This search seeks the pressure at which the lattice parameter b of Ti4FeS8 (C2/m) equals 6.586 Å within 0.010 Å, computed with r2SCAN in VASP 6.6.1. Calculations are available only at 0, 2.5, 5 and 10 GPa.

Starting at 0 GPa gives 6.803 Å. The result so far is too high. Given that pressure usually shortens the lattice parameters, 5 GPa is run next and yields 6.689 Å. A linear estimate from the last two runs points to about 9.5 GPa. We run the nearest setting, 10 GPa, and obtain 6.592 Å. With this result within tolerance, the search for 6.586 Å ends.